Matching a wanted work function within films with (10-10) faces that contain cobalt

The 11 films with (10-10) faces that contain cobalt are searched for a work function of 4.6 eV, within 0.1 eV, by calculating one candidate at a time with PBEsol in VASP 6.6.1.

Earlier calculations give the following values of mean nearest-neighbour distance for the candidates:

```json
[
  {"candidate": "CoPd(10-10)", "crystal structure": "–", "film": "9 Å, Co at the surface", "mean nearest-neighbour distance (Å)": 2.501},
  {"candidate": "CoNi2Si6(10-10)", "crystal structure": "P-3m1", "film": "6.5 Å", "mean nearest-neighbour distance (Å)": 2.278},
  {"candidate": "ZnCoTe2(10-10)", "crystal structure": "P-3m1", "film": "7.3 Å", "mean nearest-neighbour distance (Å)": 2.580},
  {"candidate": "CoSe(10-10)", "crystal structure": "NiAs type", "film": "9.2 Å", "mean nearest-neighbour distance (Å)": 2.352},
  {"candidate": "MnCoS2(10-10)", "crystal structure": "P-3m1", "film": "5.7 Å", "mean nearest-neighbour distance (Å)": 2.223},
  {"candidate": "AlCo(10-10)", "crystal structure": "R-3m", "film": "5.4 Å", "mean nearest-neighbour distance (Å)": 2.369},
  {"candidate": "CoNiS2(10-10)", "crystal structure": "P-3m1", "film": "5.8 Å", "mean nearest-neighbour distance (Å)": 2.225},
  {"candidate": "CoNi(10-10)", "crystal structure": "R-3m", "film": "4.9 Å", "mean nearest-neighbour distance (Å)": 2.375},
  {"candidate": "FeCo(10-10)", "crystal structure": "R-3m", "film": "3.6 Å", "mean nearest-neighbour distance (Å)": 2.380},
  {"candidate": "Co2NiSi6(10-10)", "crystal structure": "P-3m1", "film": "13.0 Å", "mean nearest-neighbour distance (Å)": 2.276},
  {"candidate": "TaCo2(10-10)", "crystal structure": "P6_3/mmc", "film": "8.1 Å", "mean nearest-neighbour distance (Å)": 2.407}
]
```

Earlier results for films with (10-10) faces that contain cobalt show that a larger mean nearest-neighbour distance mostly goes with a smaller work function. This guides the choice among the candidates. The first candidate is CoPd(10-10), with a work function of 5.0 eV. Too high. Next is ZnCoTe2(10-10), whose mean nearest-neighbour distance is larger at 2.580 Å, giving 4.6 eV. With the result inside the tolerance of the target, this crystal is the one sought. The search took two runs.